Among 13 crystals of three elements, a crystal with a band gap of 1.98 eV within 0.10 eV is sought. The candidates are calculated one after another with WC in SIESTA 5.4.2. The crystal structures had previously been relaxed with r2SCAN. The table below lists the known mean atomic mass of each candidate.

```
candidate	structure	mean atomic mass (u)
LaSc3O6	Imm2	37.0
Nb2CN	Pmmn	53.0
TaNbC2	R-3m	74.5
NbRhSi	half-Heusler	74.6
YScO3	R-3c	36.4
CaTiO3	Cmcm	27.2
Ta10Si3Ge3	Fmm2	132.0
GaInTe3	P6_3/mmc	113.5
WMo3N4	P6_3mc	66.0
Na3GaF6	Fm-3m	25.3
Hf2N2O	C2/c	80.2
Ge2SnN4	P2_1/m	45.7
SrTiO3	I4/mcm	36.7
```

The choice of candidates was guided by earlier results for crystals of three elements, according to which those with a higher mean atomic mass mostly show a smaller band gap. A value of 5.65 eV is found for the first candidate, Na3GaF6. This result is too high, so a crystal with a higher mean atomic mass is taken next: Hf2N2O, with a mean atomic mass of 80.2 u. It gives 1.99 eV. This crystal is therefore the one that was sought, and the search was concluded after two runs.